**The maximum zone-centre phonon frequency without LO shift of crystals that contain boron and the search for a target value**

We search 11 crystals that contain boron for a maximum zone-centre phonon frequency without LO shift of 1414.69 cm⁻¹, within 30.00 cm⁻¹, and calculate the maximum zone-centre phonon frequency without LO shift for one candidate at a time with PET-OMat-S+D3(BJ) in UPET 0.3.1. Earlier calculations supply the mean nearest-neighbour distance for all candidates, and I list them here.

| candidate | structure | mean nearest-neighbour distance (Å) |
|---|---|---|
| LaScB2S6 | R-3 | 1.9946 |
| Al3B3As4P2 | Amm2 | 2.0701 |
| InB6N7 | Fmm2 | 1.4813 |
| B4AsP3 | R3m | 1.9564 |
| B5SbN6 | Amm2 | 1.5206 |
| In2BN3 | Cmc2_1 | 1.7829 |
| InBSbP | R3m | 2.1825 |
| AlB3P2N2 | Imm2 | 1.7018 |
| B6SbN7 | Fmm2 | 1.4826 |
| ScB7N8 | Cmm2 | 1.4835 |
| AlB5SbN5 | Cm | 1.5553 |

Among crystals that contain boron, a larger mean nearest-neighbour distance mostly goes with a lower maximum zone-centre phonon frequency without LO shift, according to earlier results. This guides which candidate I pick next.

We begin the search with B6SbN7. Its maximum zone-centre phonon frequency without LO shift comes out as 1462.93 cm⁻¹. Because the result is too high, we move to a larger mean nearest-neighbour distance and choose B5SbN6 (1.5206 Å). Its result is 1570.27 cm⁻¹. Instead of approaching the target, the result for B5SbN6 moves away from it. So the mean nearest-neighbour distance is only part of the picture, and we carry on. To bring the result down, we look for a crystal with a larger mean nearest-neighbour distance. AlB3P2N2, at 1.7018 Å, gives 1166.38 cm⁻¹. We fit a straight line to the last two results and obtain a mean nearest-neighbour distance of about 1.5904 Å for the target. The closest remaining candidate, AlB5SbN5 with 1.5553 Å, gives 1397.12 cm⁻¹. That is close enough to 1414.69 cm⁻¹, and the search ends with this crystal.